# A target band gap among crystals that contain gallium

The aim of this search is to find which of 11 crystals that contain gallium has a band gap of 3.25 eV, within 0.06 eV. The band gap is calculated with r2SCAN in VASP 6.6.1 for one candidate at a time. All structures entering these calculations had previously been relaxed with PBEsol. The table below lists the candidates together with their mean atomic mass, which is already known.

```
candidate          mean atomic mass (u)
GaInAs2 (Pmmn)                     83.6
Ga2Cd4AgIr (R3m)                  111.1
AlGa3As2N2 (Cmm2)                  51.8
AlGaIn2AsP3 (Cm)                   61.8
Al3GaSbAs3 (R3m)                   62.1
GaBSb2 (R3m)                       81.0
MgGa2O4 (R3m)                      32.5
AlGaIn4N6 (Cm)                     53.3
AlGaInAs3 (Imm2)                   72.7
GaIn3Te2Se2 (C2)                  103.4
Sc2Ga2InN5 (R-3m)                  41.4
```

Earlier results suggest a useful rule for crystals that contain gallium: where the mean atomic mass is higher, the band gap is mostly smaller. The search followed this rule in choosing candidates. Starting with AlGaIn2AsP3, the calculated band gap is 1.55 eV. This is too low, so a crystal with a lower mean atomic mass is tried next: MgGa2O4, whose mean atomic mass is 32.5 u. It gives 3.25 eV. This value meets the target within the tolerance, so this crystal is the one being looked for.